# Biaxial strain in the (0001) plane needed for a given volume per atom in InN (wurtzite)

We search for the biaxial strain in the (0001) plane that brings the volume per atom of InN (wurtzite) to 15.976 Å³. The tolerance is 0.030 Å³. All runs use SCAN in VASP. We can run at -1.2, 0, +1.2 and +2.4 %. No other settings are possible.

At +1.2 %, the first run yields 15.747 Å³. The current value is too low. The next setting follows from physics, because stretching a crystal usually gives it more volume. We choose +2.4 %. It yields 15.969 Å³. This result meets the target. The search stops after two runs.